## Finding the pressure that gives WMoP2Br2 (P-6m2) a chosen density

Using Quantum ESPRESSO with rev-vdW-DF2, runs at several values of the pressure are made until the density of WMoP2Br2 (P-6m2) is within 0.008 g/cm³ of 7.599 g/cm³. Runs are available only at the following settings: 0, 0.5, 1 and 1.5 GPa.

The search starts at 0 GPa, which gives 7.437 g/cm³. Going to 1 GPa is the natural next step, because the value is too low and pressure raises the density. The run at 1 GPa gives 7.551 g/cm³. A straight line through the last two runs reaches the target at about 1.42 GPa. The nearest available setting is 1.5 GPa, which gives 7.604 g/cm³. This result is close enough to the target of 7.599 g/cm³, and the search stops after three runs.